## Worked example: choosing among crystals of three elements by density

Using PET-OMAD-S calculations in UPET, one crystal at a time, we look among 14 crystals of three elements for a density of 3.25 g/cm³, within 0.30 g/cm³. The table below gives the mean atomic mass of each candidate, which is known in advance.

```json
[
  {"candidate": "ScGaN2", "structure": "C2/m", "mean atomic mass (u)": 36},
  {"candidate": "TaNb2B6", "structure": "R-3m", "mean atomic mass (u)": 48},
  {"candidate": "Ag2AuPd2", "structure": "Aea2", "mean atomic mass (u)": 125},
  {"candidate": "AlIn2As3", "structure": "P-3m1", "mean atomic mass (u)": 80},
  {"candidate": "InAuSn2", "structure": "P4mm", "mean atomic mass (u)": 137},
  {"candidate": "CaClF", "structure": "P4/nmm", "mean atomic mass (u)": 32},
  {"candidate": "KCu4S3", "structure": "P4/mmm", "mean atomic mass (u)": 49},
  {"candidate": "ZrIrSb", "structure": "half-Heusler", "mean atomic mass (u)": 135},
  {"candidate": "Ti2AlN", "structure": "P6_3/mmc", "mean atomic mass (u)": 34},
  {"candidate": "NbBiTe2", "structure": "P-3m1", "mean atomic mass (u)": 139},
  {"candidate": "In2H2C", "structure": "I-4m2", "mean atomic mass (u)": 49},
  {"candidate": "LuMg6Hf", "structure": "P-6m2", "mean atomic mass (u)": 62},
  {"candidate": "CuAgAu", "structure": "I4mm", "mean atomic mass (u)": 123},
  {"candidate": "YSc3S4", "structure": "Pm-3m", "mean atomic mass (u)": 44}
]
```

Among crystals of three elements, earlier results show that a higher mean atomic mass mostly goes with a higher density. This trend helps us decide which candidate to try next.

First we calculate LuMg6Hf and obtain a density of 4.66 g/cm³. We are above the target and therefore move to a lower mean atomic mass. For YSc3S4, at 44 u, we find 4.06 g/cm³. Since the result is too high, we choose Ti2AlN, whose mean atomic mass of 34 u is lower. The calculation gives 4.41 g/cm³. With Ti2AlN the value moved the wrong way, which shows that the mean atomic mass is not the only thing that matters. We carry on. Since the result is too high, we choose CaClF, whose mean atomic mass of 32 u is lower. The calculation gives 3.14 g/cm³. We have therefore found the crystal we were looking for, after four runs in total.